Calculations with PBEsol in GPAW are used to find, among 13 crystals of four elements, one whose mean nearest-neighbour distance equals 2.79 Å within 0.02 Å. One candidate is calculated at a time.

The following table gives the known mean atomic mass for all candidates.

| candidate | structure | mean atomic mass (u) |
|---|---|---|
| CaMnSeS | Cm | 51.5 |
| GeBi2Te2Se2 | Imm2 | 129.1 |
| TiNbAlC | P-3m1 | 44.9 |
| ScTaPb2S6 | Fm-3m | 83.3 |
| Sr2ScTaO6 | Fm-3m | 49.7 |
| Tl2CdGeTe4 | I-42m | 138.0 |
| HfTi2TaO8 | Cmmm | 48.6 |
| Hf3Nb3Al2C4 | P3m1 | 76.3 |
| Tl2NiSnTe4 | I-42m | 137.1 |
| TaMoSi2Ge2 | Cm | 79.7 |
| Ti2TaAlC2 | P6_3/mmc | 54.6 |
| TiAgPdSi | F-43m | 72.6 |
| BaCaMg4P4 | P2/m | 39.9 |

The search draws on a tendency seen in earlier results for crystals of four elements, where those with a higher mean atomic mass mostly also have a larger mean nearest-neighbour distance. The first calculation, for ScTaPb2S6, yields 2.60 Å. Since the result is below target, GeBi2Te2Se2 is chosen for its higher mean atomic mass of 129.1 u. It gives 2.78 Å. The search therefore ends with this crystal, having required two runs in total.